## Finding the share of O replaced by F at which SrCu2O3 (Cmmm) reaches a target lattice parameter a

The lattice parameter a of SrCu2O3 (Cmmm) is to be brought to 4.043 Å, within 0.003 Å, by choosing the share of O replaced by F. The calculations use the chgnet package with CHGNet 0.3.0. Calculations can be done at 0, 5.56, 8.33 and 16.67 % and at no other setting.

A first calculation at 8.33 % yields 4.048 Å. With the value too high and the direction unknown after one run, the next run is at 16.67 %. It yields 4.115 Å. The last step went the wrong way, so the next run is at 0 %, on the other side. It gives 3.982 Å. The results at 0 % and 8.33 % enclose the target. The next run is therefore at 5.56 %, between them, and yields 4.034 Å. The search ends without a setting within the tolerance. Between 5.56 % and 8.33 %, which are adjacent, the result crosses 4.043 Å, and 8.33 % comes closest with 4.048 Å. Interpolating linearly between them gives roughly 7.3 %.

The table below lists every run described above, in the order in which it was made.

| share replaced (%) | a (Å) |
|---|---|
| 8.33 | 4.048 |
| 16.67 | 4.115 |
| 0 | 3.982 |
| 5.56 | 4.034 |